Finding the strain along [001] under uniaxial stress that gives Cs2ZrBr2F4 (P4/mmm) the volume per atom we want

For Cs2ZrBr2F4 (P4/mmm), we look for the strain along [001] under uniaxial stress that brings the volume per atom to 28.26 Å³, within 0.04 Å³. Each run uses PBE in the unnamed plane-wave code. Here the calculations cover -1, 0, +1 and +2 % and no other settings.

We begin with 0 %, which gives 27.98 Å³.

Right now we are too low. Here the physics helps: stretching a crystal usually gives it more volume. That points us to +2 %, which gives 28.51 Å³.

We take a linear estimate through the last two runs: about +1.1 %. The nearest available setting, +1 %, gives 28.24 Å³.

At +1 % we get 28.24 Å³, which meets the target of 28.26 Å³, after three runs in all.